Finding a crystal with a given density among crystals that contain niobium

We had 12 crystals that contain niobium and wanted one with a density of 7.837 g/cm³, give or take 0.200 g/cm³. Each candidate took its own SCAN calculation in VASP 6.6.1, one after the other. For every candidate the mean atomic mass was on hand from the start, listed in the table below.

```
candidate,mean atomic mass (u)
NbV3O8 (Cmmm),31.14
TiNbCN (Cm),41.70
Ba2NbBiO6 (P4/mmm),67.25
Hf3Nb2Se10 (I4/mmm),100.73
Nb3CN2 (Pmmn),53.12
Zr3Hf2NbN6 (P3m1),67.30
TaNb3N4 (Pmm2),64.46
TaNb (P4/mmm),136.93
Hf5NbN6 (P-3m1),89.12
Nb3Sn (Pm-3n),99.36
TaNbC (P3m1),95.29
TaNb2N3 (R32),68.13
```

We relied on a trend from earlier results for crystals that contain niobium: a higher mean atomic mass mostly came with a higher density. We started with Nb3Sn, which gave 8.942 g/cm³. To bring the value down, the next pick had a lower mean atomic mass. It was Hf5NbN6, whose mean atomic mass was 89.12 u, and the result was 13.166 g/cm³. For Hf5NbN6 the value went the wrong way, which showed that mean atomic mass did not tell the whole story. The search continued. With the result above the target, we chose NbV3O8, which had a lower mean atomic mass at 31.14 u, and got 5.023 g/cm³. A straight line through the last two results put the target at a mean atomic mass of about 51.18 u. Of the crystals left, Nb3CN2 came nearest, with 53.12 u, and it gave 7.915 g/cm³. That matched 7.837 g/cm³, which made this the crystal we had been after.